Which of 8 crystals of space group P-6m2 has a band gap of 2.45 eV within 0.10 eV is determined by HSE06 calculations in VASP 6.6.1, one candidate at a time.

Earlier calculations give the volume per atom of each candidate, listed below.

```
candidate   volume per atom (Å³)
CsZnSb                     36.96
Ga2CuAgO4                  11.56
Al2SbAs                    20.50
CsZnAs                     30.97
HgPb5Se2S4                 32.62
Y2CuAgO4                   15.91
Mg5ZnO6                    11.06
CsZnP                      28.65
```

In crystals of space group P-6m2, earlier results link a larger volume per atom mostly to a smaller band gap. This trend guides which candidate comes next.

First, Al2SbAs is calculated: 0.00 eV.

Too low, so we move to a smaller volume per atom: Mg5ZnO6, with 11.06 Å³, gives 4.38 eV.

A straight line through the last two points meets the target at a volume per atom of about 15.22 Å³, so Y2CuAgO4 (15.91 Å³) is next. It gives 3.44 eV.

No untried candidate has a volume per atom between 15.91 Å³ and 20.50 Å³, the interval that the results and the search rule give for a target of 2.45 eV. The search therefore stops here. The nearest value was 3.44 eV, for Y2CuAgO4.